# Which biaxial strain in the (110) plane gives Si5GeN8 (I-4) the in-plane stress we want?

Using PBEsol in VASP 6.6.1, I look for the biaxial strain in the (110) plane at which the in-plane stress of Si5GeN8 (I-4) equals -11.7 GPa, within 1.0 GPa. For this exercise, runs are possible at -2, -1, +1 and +2 % only.

I start at -1 % and get -5.5 GPa. With the value too high, I look at what we know: more stretching needs more tensile stress. This points me to -2 %, and that run gives -11.3 GPa. That is close enough to -11.7 GPa, and the search ends.